## Lattice parameter c of In4Te2SeS (Cm) as a function of share of In replaced by Ga

The aim is to find the share of In replaced by Ga at which In4Te2SeS (Cm) has a lattice parameter c of 6.7815 Å, within 0.0200 Å. The lattice parameter c is calculated with rev-vdW-DF2 in VASP. The available settings are limited to 0, 25, 50, 75 and 100 %.

The search begins at 50 %, with a result of 6.9982 Å. This lies above the target, and the direction is not yet known. The second run, at 0 %, gives 7.2283 Å. A straight line through the last two runs reaches the target at about 97 %. The nearest available setting is 100 %, which gives 6.7828 Å. The result lies within the tolerance, so the search stops here.

The table below lists all runs described above, in the order in which they were performed.

| share replaced (%) | c (Å) |
|---|---|
| 50 | 6.9982 |
| 0 | 7.2283 |
| 100 | 6.7828 |